# Searching crystals that contain silicon for a target density

Which of these 10 crystals that contain silicon has a density of 4.04 g/cm³, within 0.09 g/cm³? I calculate the density one candidate at a time, with RPBE+D3 in GPAW. The mean atomic mass is known in advance for all candidates:

```
candidate     structure  mean atomic mass (u)
SiC         zinc blende                 20.05
SiSnC2             P3m1                 42.70
Be2Si      antifluorite                 15.37
SiC                  Cm                 20.05
SiPbP2             P3m1                 74.31
SiSnC2              R3m                 42.70
SiO2             rutile                 20.03
SiC             WC type                 20.05
SiC           NiAs type                 20.05
Si2SnC3            P3m1                 35.15
```

Previous results for crystals that contain silicon link mean atomic mass and density. Those with a higher mean atomic mass mostly have a higher density, and I choose on that basis. SiSnC2 (P3m1) comes first. It gives 5.33 g/cm³. Too high. Moving to a lower mean atomic mass, the next choice is SiO2 (20.03 u), which yields 4.10 g/cm³. That is the crystal sought. I needed two runs to find it.